Screening crystals that contain boron by density

Our target is a density of 11.26 g/cm³, within 0.40 g/cm³, among 12 crystals that contain boron. The density is calculated one crystal at a time with optB88-vdW in VASP 6.6.1.

Here are the candidates with their known mean atomic mass:

<table>
<tr><th>candidate</th><th>structure</th><th>mean atomic mass (u)</th></tr>
<tr><td>LaB2</td><td>P6/mmm</td><td>53.51</td></tr>
<tr><td>GaBAsN</td><td>Amm2</td><td>42.37</td></tr>
<tr><td>B4PN3</td><td>P-43m</td><td>14.53</td></tr>
<tr><td>Hf2BC</td><td>R-3m</td><td>94.95</td></tr>
<tr><td>LaAu2B2</td><td>I4/mmm</td><td>110.89</td></tr>
<tr><td>AlBN2</td><td>P-6m2</td><td>16.45</td></tr>
<tr><td>B2SbAs</td><td>R3m</td><td>54.58</td></tr>
<tr><td>Al2B2SbN3</td><td>P-6m2</td><td>29.92</td></tr>
<tr><td>ZnSnB4</td><td>Pmmm</td><td>37.89</td></tr>
<tr><td>GaB2As2P</td><td>P3m1</td><td>45.36</td></tr>
<tr><td>AlB2AsP2</td><td>I-4m2</td><td>30.91</td></tr>
<tr><td>BN</td><td>P-6m2</td><td>12.41</td></tr>
</table>

We can use a trend from earlier results. For crystals that contain boron, the density is mostly higher where the mean atomic mass is higher.

The first candidate is ZnSnB4, and its density comes out as 5.73 g/cm³. That is too low, so next we take a crystal with a higher mean atomic mass: LaAu2B2, whose mean atomic mass is 110.89 u. It gives 11.29 g/cm³. So this is the crystal we wanted, and the search ends here.